The aim is to find the pressure at which In2AsP (P-4m2) has a lattice parameter c of 5.9314 Å, to within 0.0070 Å. I use PBE in VASP. I can run calculations only at the following settings: 0, 1, 2 and 4 GPa.

Starting at 2 GPa, I get 5.9943 Å.

Result so far: too high. It is known that pressure usually shortens the lattice parameters, which points to 4 GPa. That run gives 5.9347 Å.

The value is close enough to 5.9314 Å, so I end the search after two runs.